Screening crystals that contain antimony for a target minimum optical phonon frequency

Task: find which of 15 crystals that contain antimony has a minimum optical phonon frequency of 48.0 cm⁻¹, within 2.0 cm⁻¹. The minimum optical phonon frequency is calculated for one candidate at a time, with r2SCAN in the unnamed code. Earlier runs already give the volume per atom for all candidates. See the table.

| candidate | volume per atom (Å³) |
|---|---|
| AlGa3Sb4 (P3m1) | 29.0 |
| Ga3InSb4 (P3m1) | 30.4 |
| In4SbP3 (Cm) | 27.9 |
| BaSb2O6 (P-31m) | 15.8 |
| Nb2SbC (P6_3/mmc) | 16.0 |
| In5SbAs4 (Imm2) | 29.8 |
| InAlSb2 (P3m1) | 32.2 |
| CdSbS2Br (C2/m) | 25.3 |
| Ga3Sb2P (Imm2) | 25.7 |
| MoSb (WC type) | 19.7 |
| Al6SbP5 (P3m1) | 21.9 |
| Al6SbAs3P2 (P3m1) | 23.1 |
| Ga6SbAs4P (P3m1) | 23.3 |
| Mg3Sb2 (P-3m1) | 26.2 |
| PtSb2 (Pa-3) | 22.9 |

Earlier results for crystals that contain antimony show that a larger volume per atom mostly goes with a lower minimum optical phonon frequency. This guides the choice.

We start with Ga6SbAs4P. Result: 36.3 cm⁻¹. Too low, so we look for a smaller volume per atom. Al6SbP5 has 21.9 Å³. It gives 47.4 cm⁻¹. That matches the target of 48.0 cm⁻¹. This is the crystal sought.